Goal: find one of 12 films that contain gallium with an ionisation energy of 5.206 eV, within 0.070 eV. Candidates are calculated one by one with WC in SIESTA. Before these calculations, all structures had been relaxed with r2SCAN. For each candidate, the band gap is known from earlier calculations. The table shows these values.

```
candidate,crystal structure,film,band gap (eV)
Al2GaSb3(11-20),P3m1,4.3 Å,1.40
Al3GaIn2As3P3(010),Cm,12.1 Å,1.15
Al3GaO6(11-20),R-3,9.8 Å,3.41
Ga5As3P2(100),Imm2,3.9 Å,1.76
Sr2GaSbO6(100),I4/m,5.5 Å,1.98
AlGa2As3(11-20),P3m1,8.0 Å,1.10
GaAs(001),Pa-3,6.9 Å,1.38
Ga2In3As5(11-20),R3m,8.4 Å,1.07
AlGaInAs3(010),Imm2,4.1 Å,1.53
GaInO3(11-20),R3c,5.3 Å,1.35
GaIn4As5(100),I-4,19.0 Å,0.71
GaAlN2(11-20),P3m1,4.7 Å,1.60
```

Among films that contain gallium, a larger band gap mostly goes with a higher ionisation energy. Earlier results show this, and the search uses it.

First candidate: Ga2In3As5(11-20). Result: 4.933 eV. The result is below the target. Next is GaAs(001), whose band gap is larger, at 1.38 eV. It gives 5.242 eV. This is the crystal the search looked for.